**A target work function among films that contain ruthenium**

Search among 11 films that contain ruthenium for one with a work function of 4.49 eV, with a tolerance of 0.08 eV. The work function of each candidate is calculated in turn, with PBEsol in Quantum ESPRESSO.

Known mean nearest-neighbour distances of the candidates, taken from earlier calculations:

| candidate | crystal structure | film | mean nearest-neighbour distance (Å) |
|---|---|---|---|
| RuGeO4(010) | Cmmm | 6.3 Å | 1.86 |
| GaRu3(100) | I4/mmm | 7.4 Å | 2.55 |
| Al4CuRu(100) | I422 | 11.9 Å | 2.49 |
| RuMoSi(110) | half-Heusler | 4.1 Å | 2.37 |
| HgRu2Si(110) | P4/mmm | 6.2 Å | 2.53 |
| IrRu(11-20) | WC type | 4.1 Å | 2.47 |
| Al2RhRu(110) | P4/mmm | 10.5 Å | 2.55 |
| TiRuO4(100) | P-42_1m | 4.6 Å | 1.83 |
| CoNiRu(010) | Imm2 | 8.8 Å | 2.43 |
| LaRu3SiSb(11-20) | P-6m2 | 11.5 Å | 2.58 |
| CoRuMoB4(001) | – | 12 Å, Ru at the surface | 1.96 |

Guiding the choice: in earlier results for films that contain ruthenium, those with a larger mean nearest-neighbour distance mostly had a smaller work function.

A first calculation on Al4CuRu(100) returns 4.20 eV.

Below target, so the next pick is RuMoSi(110), whose mean nearest-neighbour distance, 2.37 Å, is smaller. Result: 4.49 eV.

That matches the target within tolerance, and the search ends with this crystal.